The goal is to find, among 9 crystals of space group Pm that contain chlorine, a crystal whose density is 1.945 g/cm³ to within 0.100 g/cm³. The density was computed with PET-OMat-S in UPET, candidate by candidate. For each candidate, the mean atomic mass is already available:

```
candidate   mean atomic mass (u)
GeSnPb2Cl8                    74
Li2SbH2Cl                     29
Na2AsH2Cl                     26
Li2PH2Cl                      14
Na2PH2Cl                      19
LiCuBrCl                      46
Ce2Br3Cl3                     78
Na2SbH2Cl                     34
LaBrCl2                       72
```

Among crystals of space group Pm that contain chlorine, the earlier data show mean atomic mass and density mostly rising together: a higher mean atomic mass usually means a higher density. The choice of candidates follows that.

The first candidate is GeSnPb2Cl8, and its density comes out at 4.066 g/cm³. Since the result is above the target, I picked a crystal with a lower mean atomic mass, Na2AsH2Cl with 26 u, and got 2.147 g/cm³. A straight-line fit to the last two points suggests a mean atomic mass of about 21 u. That makes Na2PH2Cl (19 u) the best remaining pick, and it comes out at 1.692 g/cm³. After three runs, I have to report that the search came up empty. The results and the search rule both point to a mean atomic mass somewhere between 19 u and 26 u, and there's no untried candidate in that interval. Na2AsH2Cl's value of 2.147 g/cm³ was the nearest we got.